The aim is to identify which of 11 films that contain indium has an ionisation energy of 5.971 eV, to within 0.070 eV. The ionisation energy is calculated with HSE06 in VASP 6.6.1, one candidate at a time. Prior to these calculations, the crystal structures were relaxed with PBEsol.

For each candidate, the band gap has been determined in previous calculations, as summarised in the table below.

```
candidate            crystal structure                     film  band gap (eV)
AlIn4Sb3As2(010)                    Cm                    8.9 Å           1.55
Sc3In2N5(001)                        –  11 Å, In at the surface           1.10
GaIn4As4P(100)                   I-4m2                    4.2 Å           1.95
InP(10-10)                    wurtzite                   10.8 Å           1.80
La2ScInO6(010)                  P2_1/c                    8.5 Å           4.06
AlInP2(11-20)                     P3m1                    8.0 Å           2.46
InTlS2(11-20)                     R-3m                    5.8 Å           1.66
InN(10-10)                    wurtzite                    6.1 Å           1.36
Al5InAs6(010)                       Cm                    6.1 Å           0.85
In20As3P15N2(11-20)                  –   10 Å, N at the surface           1.47
ScInN2(110)                     P4/mmm                    9.1 Å           0.96
```

Earlier results for films that contain indium show that those with a larger band gap mostly also have a higher ionisation energy. This tendency guides the choice of candidates here. The first candidate is ScInN2(110), with an ionisation energy of 4.267 eV. This value is too low, so a crystal with a larger band gap is considered next: La2ScInO6(010), whose band gap is 4.06 eV. It gives 6.478 eV. This value is too high, so a crystal with a smaller band gap is considered next: AlInP2(11-20), whose band gap is 2.46 eV. It gives 6.017 eV. As this value is within the tolerance of the target, the search is concluded, and this crystal is the one sought.